The question is which of 12 films that contain scandium has a density of states near the Fermi level of 1.521 states/eV per atom, within 0.060 states/eV per atom. The density of states near the Fermi level is calculated for one candidate at a time with PBEsol in GPAW.

For each candidate, the mean nearest-neighbour distance has already been calculated. The values are as follows.

| candidate | crystal structure | film | mean nearest-neighbour distance (Å) |
|---|---|---|---|
| ScNbSiGe(010) | Pmc2_1 | 5.2 Å | 2.533 |
| YSc(11-20) | WC type | 10.3 Å | 3.233 |
| ScP(001) | rock salt | 10.5 Å | 2.591 |
| ScBSe3(100) | I-4m2 | 5.4 Å | 2.226 |
| Sc3Sn(111) | Cu3Au type | 5.1 Å | 3.092 |
| ScN(001) | rock salt | 11.2 Å | 2.186 |
| NaScCdHg(110) | P4mm | 4.9 Å | 2.925 |
| ScHfSi(11-20) | P6_3/mmc | 4.7 Å | 2.828 |
| NaLi6Sc(10-10) | R-3m | 4.3 Å | 2.912 |
| ScNbC2(10-10) | R-3m | 5.5 Å | 2.049 |
| Sc3Al(111) | Cu3Au type | 10.1 Å | 3.011 |
| Sc4Ta6C5(11-20) | – | 8 Å, Sc at the surface | 2.109 |

Among films that contain scandium, earlier results indicate that a larger mean nearest-neighbour distance mostly goes with a higher density of states near the Fermi level. The search uses this as a guide.

For ScNbSiGe(010), the first candidate, the result is 0.926 states/eV per atom. This is below the target, so a crystal with a larger mean nearest-neighbour distance is taken next. The choice is NaScCdHg(110), whose mean nearest-neighbour distance is 2.925 Å, and it gives 0.979 states/eV per atom. Since the value falls short of the target, the next candidate should have a larger mean nearest-neighbour distance. The calculation for YSc(11-20), whose mean nearest-neighbour distance is 3.233 Å, gives 2.013 states/eV per atom. From the last two results, a straight line gives a mean nearest-neighbour distance of about 3.086 Å as the estimate for the target. The candidate closest to it among those remaining is Sc3Sn(111) (3.092 Å), for which the calculation gives 1.569 states/eV per atom. With this result inside the tolerance, the search identifies this crystal as the one sought.